Matching a desired defect formation energy across point defects in crystals that contain oxygen

To find which of 11 point defects in crystals that contain oxygen reaches a defect formation energy of 10.5 eV within 0.4 eV, the candidates are calculated one after another with VASP at the PBEsol level.

As a starting point, the outward shift of the neighbours of every candidate is available from earlier calculations, and these values are given in the following table.

```
candidate   crystal structure                                               defect  mean outward shift of neighbours (Å)
AlGaIn2O6                  R3            O vacancy (site 2 of 2), cell of 39 atoms                                   0.0
ScAlO3                    R32           O vacancy (next to 2 Al), cell of 39 atoms                                   0.0
MgZn4CdO6                Pmm2  O vacancy (next to 1 Mg and 3 Zn), cell of 23 atoms                                  -0.1
ZrGeO4                   Cmmm                         Ge vacancy, cell of 23 atoms                                   0.3
Hf3TiO8                 I-42m    Ti-on-Hf antisite (8-fold site), cell of 24 atoms                                  -0.1
Ga2CuAgO4               P-6m2                         Ga vacancy, cell of 31 atoms                                   0.1
ZrO2                   P2_1/c            O vacancy (3-fold site), cell of 23 atoms                                   0.0
MgZn4Cd3O8               P3m1                         Cd vacancy, cell of 31 atoms                                   0.1
GaPbBO4                  Pnma                          B vacancy, cell of 27 atoms                                   0.3
Ti3PbO8                  Cmmm           Ti vacancy (site 1 of 2), cell of 23 atoms                                   0.2
NaLiTa2O6                  R3                  Li-on-Na antisite, cell of 40 atoms                                  -0.1
```

Since earlier results for point defects in crystals that contain oxygen show that those with a larger outward shift of the neighbours mostly have a higher defect formation energy, the outward shift of the neighbours of each candidate offered a guide to where its defect formation energy would lie.

The first candidate is the O vacancy in ZrO2, whose defect formation energy comes out as 1.0 eV. As the result falls short of the target, the search turns to a crystal with a larger outward shift of the neighbours, namely the Ge vacancy in ZrGeO4 (0.3 Å), and obtains 10.4 eV. As this result meets the target within the tolerance, this crystal is the one being looked for, and the search was complete after two runs.